Finding the thickness of a film with (100) faces that gives SnO2 (rutile) a chosen band gap

The aim here is a band gap of 1.56 eV for SnO2 (rutile), to within 0.02 eV, by adjusting the thickness of a film with (100) faces. Each trial is a calculation with LDA in SIESTA. The calculations can only be carried out at a fixed set of settings, namely 4.8, 7.1, 9.5 and 11.9 Å.

The search opens at 11.9 Å, with a result of 1.24 eV. The first run already used a setting at one end of the available range, and its result came out too low. That leaves only settings on one side to try, so the next run uses 9.5 Å. It gives 1.31 eV. Continuing in the same direction, to 7.1 Å, gives 1.37 eV, since the previous step had not gone far enough. The direction was right and the step too small. At 4.8 Å, further along, the result is 1.55 eV. This is close enough to the target of 1.56 eV, so the search stops after four runs.